# Finding the pressure at which Ca2ZnCl2O2 (I4/mmm) reaches a target mean nearest-neighbour distance

In this protocol the pressure is varied until the mean nearest-neighbour distance of Ca2ZnCl2O2 (I4/mmm), calculated with PET-OMAD-S in UPET, matches 2.276 Å within 0.005 Å. Only the settings 0, 5, 10 and 15 GPa are admissible in the runs, which means that the search proceeds over these values alone.

The first run, at 0 GPa, gives 2.311 Å. As the current result is too high and pressure usually brings the atoms closer together, the search continues on the side this indicates, with 5 GPa. That run gives 2.274 Å. This lies within the tolerance around the target of 2.276 Å, so the search ends here after two runs. Interpolation between the results places the exact value of 2.276 Å at about 4.73 GPa.